At which biaxial strain in its plane does the mean nearest-neighbour distance of TiS2 (single layer) reach 2.4340 Å, within 0.0010 Å? Calculations with r2SCAN in GPAW 26.7.0 can answer this. Runs were possible at a fixed set of settings only. These were 0, +1, +2 and +3 %.

At 0 %, the calculation gives 2.4253 Å.

The search tries +1 % next and gets 2.4336 Å. The reason for this choice is simple. The value was too low, and stretching a crystal usually moves its atoms apart.

That is within the tolerance, and the search ends.